The task: find the strain along [100] under uniaxial stress at which ZrNbRu2Si2 (Pm) has a transverse strain of −0.6 %, to within 0.1 %. We compute with PBE in VASP. The set of possible settings consists of -2, -1, +1 and +2 % and nothing in between.

We start at −1 % and obtain 0.4 %. We know that a crystal that is stretched in one direction usually shrinks across it. With the current value too high, this points to +1 %, which yields −0.4 %. That moves toward the target but falls short, so the next run is at +2 %, which yields −0.7 %. The result meets the target −0.6 % within the tolerance, and we stop here after three runs.